The question for this entry: at which biaxial strain in the (0001) plane does the volume per atom of BiFeO3 (R3c) reach 11.575 Å³, within 0.010 Å³? We answer it with PBEsol calculations in VASP. Only -1, -0.5, 0, +0.5 and +1 % are available as settings for a run.

We start at 0 % and get 11.504 Å³.

The current result is too low. It helps to recall that stretching a crystal usually gives it more volume. Following that, we moved to +1 %, with a result of 11.629 Å³.

Drawing a straight line through the last two points puts the target near +0.57 %. So we go to +0.5 %, which gives 11.570 Å³.

That meets the target of 11.575 Å³ within the tolerance, so no further runs are needed.